# Formation energy across crystals that contain cobalt: search for a target value

Among 9 crystals that contain cobalt, I searched for one whose formation energy is −0.106 eV/atom to within 0.020 eV/atom. Each candidate was calculated separately with r2SCAN in VASP 6.6.1. From earlier calculations I already have the mean nearest-neighbour distance for every candidate, as shown in the following table.

```
candidate,mean nearest-neighbour distance (Å)
CoNi2Si6 (I4/mmm),2.30
CrCo2Ge (Heusler),2.46
CoS2 (Pa-3),2.17
Co6Ni2SiGe3 (Pm),2.34
CoCuO2 (R-3m),1.86
CoPtAsP (Pmm2),2.37
TaCo3Ru3Mo (P-4m2),2.63
TiCoSiGe (Pmn2_1),2.40
LaFeCo (Imma),2.72
```

To choose among the candidates, I rely on earlier results for crystals that contain cobalt, which show that those with a larger mean nearest-neighbour distance mostly have a higher formation energy.

1. Starting candidate: CoS2, result −0.490 eV/atom.
2. The result is below the target. Next came CrCo2Ge, with a larger mean nearest-neighbour distance of 2.46 Å, which gave −0.127 eV/atom.
3. To bring the value up, I picked TaCo3Ru3Mo, with a larger mean nearest-neighbour distance (2.63 Å), and got −0.018 eV/atom.

After three runs, I am ending the search without a match. Based on the results so far and the rule guiding the search, the crystal I am looking for should have a mean nearest-neighbour distance between 2.46 Å and 2.63 Å, but none of the untried candidates falls in that range. The closest result was that of CrCo2Ge, with −0.127 eV/atom.